The task is to find the strain along [110] under uniaxial stress at which Sr2HfSnO6 (I4/m) has a band gap of 4.08 eV, within 0.01 eV. The runs use vdW-DF in SIESTA. The crystal structures were relaxed beforehand with another method, PBE. Runs can be done only at -3, -2, -1 and 0 %.

Starting at 0 %, the result is 3.95 eV. Result of the first run: too low, at an extreme setting. That leaves the settings on one side only. Next: −1 %, which gives 4.01 eV. From the last two runs, a linear estimate gives about −2.2 %. Of the settings available, −2 % is nearest: 4.04 eV. A straight line through the last two runs reaches the target at about −3.3 %. The nearest available setting is −3 %, which gives 4.08 eV. That result is close enough to the target of 4.08 eV, and the search stops after four runs.

Each run mentioned above appears in the following table, in the order it was made.

```json
[
  {"strain (%)": 0, "band gap (eV)": 3.95},
  {"strain (%)": -1, "band gap (eV)": 4.01},
  {"strain (%)": -2, "band gap (eV)": 4.04},
  {"strain (%)": -3, "band gap (eV)": 4.08}
]
```